**Searching bismuth-doped crystals for a crystal of given change in volume per atom**

Out of 12 bismuth-doped crystals, which has a change in volume per atom of 6.236 %, within 0.200 %? I computed candidates one after another with PBE in VASP. Previous calculations provide the distance to the site's neighbours for each candidate, listed below.

| candidate | crystal structure | defect | mean distance to neighbours (Å) |
|---|---|---|---|
| HfSn3O8 | Cmmm | Bi-doped, cell of 24 atoms | 2.230 |
| Cd3TeSe2 | P3m1 | Bi-doped, cell of 24 atoms | 2.879 |
| Si2GeSn | P3m1 | Bi-doped, cell of 36 atoms | 2.718 |
| VO2 | P4_2/mnm | Bi-doped, cell of 24 atoms | 2.257 |
| NbO2 | I4_1/a | Bi-doped, cell of 24 atoms | 2.304 |
| HfTiBN | R3m | Bi-doped, cell of 28 atoms | 2.502 |
| Si3Ge4Sn | Amm2 | Bi-doped, cell of 32 atoms | 2.753 |
| Cu2ZnSnS4 | I-42m | Bi-doped, cell of 32 atoms | 2.652 |
| Cd3Te2Se | Imm2 | Bi-doped, cell of 30 atoms | 2.872 |
| Si3N4 | P6_3/m | Bi-doped, cell of 28 atoms | 2.128 |
| InAs | Imm2 | Bi-doped, +3% biaxial strain in the (110) plane, cell of 32 atoms | 2.909 |
| LiInMo3O8 | P3m1 | Bi-doped, cell of 26 atoms | 2.265 |

The choice uses a trend from earlier results for bismuth-doped crystals: where the distance to the site's neighbours is larger, the change in volume per atom is mostly smaller. Bi-doped Cd3Te2Se goes first and gives a change in volume per atom of 1.723 %. Fell short. Next, Bi-doped NbO2, whose distance to the site's neighbours is smaller at 2.304 Å, gives 5.423 %. Linear estimate: the target sits at a distance to the site's neighbours near 2.179 Å. Of the remaining candidates, Bi-doped Si3N4 (2.128 Å) is closest, giving 6.190 %. So this one matches 6.236 %, and the search ends here.